The density of crystals that contain fluorine: a targeted screening

This search looks among 16 crystals that contain fluorine for one whose density is 1.8 g/cm³ within 0.3 g/cm³, calculating candidates one by one with PBE in the unnamed plane-wave code. The table below gives the known mean atomic mass of each candidate.

```
candidate  structure  mean atomic mass (u)
EuZnAsF       P4/nmm                 77.81
Zr3F2         I4/mmm                 62.33
ZrTl2F        I4/mmm                129.75
Bi3F2          P-3m1                132.99
WF3             R-3m                 60.21
BaZnPF        P4/nmm                 63.17
ZnCdF4        P4/mmm                 42.30
Ba2F3           R-3c                 66.33
Ta2F       CdI2 type                126.97
Zn3F        P6_3/mmc                 53.78
CdF3           Im-3m                 42.35
LiF             Imm2                 12.97
K3F2          P4/mbm                 31.06
AsF         wurtzite                 46.96
CuF        CsCl type                 41.27
CaB3F4         Im-3m                 18.56
```

For crystals that contain fluorine, earlier results indicate that the density is mostly higher where the mean atomic mass is higher, and the search made use of this.

We begin with AsF, which gives 4.6 g/cm³.

Since the result lies above the target, we turn to a crystal with a lower mean atomic mass, namely LiF (12.97 u), which yields 2.0 g/cm³.

This is the crystal that was sought, and the search ends here.